### Searching crystals that contain titanium for a target formation energy

Among 15 crystals that contain titanium, which one has a formation energy of −1.14 eV/atom, to within 0.10 eV/atom? Each candidate is calculated in turn with PBE, using the unnamed plane-wave code.

Earlier calculations give the mean nearest-neighbour distance of each candidate, as listed in the table below.

| candidate | structure | mean nearest-neighbour distance (Å) |
|---|---|---|
| Ti2Nb3MoN6 | Cm | 2.12 |
| HfTiW2O8 | Cmm2 | 1.98 |
| TiNiGe2 | Pmn2_1 | 2.47 |
| Zr3TiAl3Si | Pm | 2.84 |
| HfTiNb3Ru5 | Pm | 2.67 |
| Ti5SnC6 | C2/m | 2.17 |
| HfTi3O8 | Pm | 1.87 |
| Zr3Ti2N5 | R-3m | 2.22 |
| Ti2SiC | Pmmn | 2.19 |
| YbTiWO6 | P4mm | 1.95 |
| Ti2N2O | I4/mmm | 1.89 |
| TiGe | zinc blende | 2.53 |
| TiTaMn2O6 | R3 | 1.99 |
| TiNb4N5 | I4/mmm | 2.16 |
| HfTi2 | C2/m | 2.92 |

In earlier results for crystals that contain titanium, crystals with a larger mean nearest-neighbour distance have usually had a higher formation energy. The search makes use of this trend.

Our first candidate, Ti2SiC, gives −0.59 eV/atom. Too high. A smaller mean nearest-neighbour distance should help, so TiTaMn2O6 is next, with a mean nearest-neighbour distance of 1.99 Å. It gives −2.24 eV/atom. A linear estimate from the last two results suggests a mean nearest-neighbour distance of about 2.12 Å. Among those left, Ti2Nb3MoN6 is nearest, with 2.12 Å. Its result is −1.10 eV/atom. This crystal meets the requirement, so no further candidates need to be checked.